**Search over biaxial strain in the (001) plane for a set band gap in Ba2SrTi3O9 (P4mm)**

This entry looks for the biaxial strain in the (001) plane at which Ba2SrTi3O9 (P4mm) has a band gap of 1.852 eV, within 0.008 eV. The runs use PBEsol in Quantum ESPRESSO. The choice of setting is limited to -2.4, -1.2, 0, +1.2 and +2.4 %.

First run: 1.824 eV at 0 %.

The result is too low. With only one point, the direction is unknown. A second run at -2.4 % gives 1.878 eV.

The last two points, joined by a straight line, meet the target at about -1.2 %. The closest setting on offer is -1.2 %. There the value is 1.857 eV.

This lies close enough to the target of 1.852 eV. The search stops after three runs.